### Finding the right biaxial strain in the (110) plane for a chosen static permittivity in K2HF (P4/mmm)

At which biaxial strain in the (110) plane does the static permittivity of K2HF (P4/mmm) reach 7.26, give or take 0.08? Calculations with r2SCAN in the unnamed code can answer that. Results can be obtained for 0, +1, +2 and +3 % and nothing in between.

The search opens at 0 %, with a result of 6.41. The opening run sat at one end of the range of settings, and its value was too low. With only one direction left to explore, we move to +1 %, which produces 6.74. A straight line through the last two runs reaches the target at about +2.6 %. The nearest available setting is +3 %, which gives 7.97. On a straight line through the last two points, the target sits at about +1.8 %. The closest setting available is +2 %, with a result of 7.23. That is within the tolerance, so the search ends here after four runs.